# Finding the biaxial strain in the (0001) plane that gives NbWSeS3 (P3m1) a chosen mean nearest-neighbour distance

Using PBE+D3(BJ) in VASP, we look for the biaxial strain in the (0001) plane that gives NbWSeS3 (P3m1) a mean nearest-neighbour distance of 2.450 Å, within 0.001 Å. Only a discrete set of settings can be examined here, namely -2, -1, 0, +1 and +2 %.

Starting at 0 %, we find 2.456 Å. The value so far is too high. Since stretching a crystal usually moves its atoms apart, the next setting lies on the side that corrects this, and it is −1 %. It gives 2.450 Å. This is close enough to the target, and no further run is needed.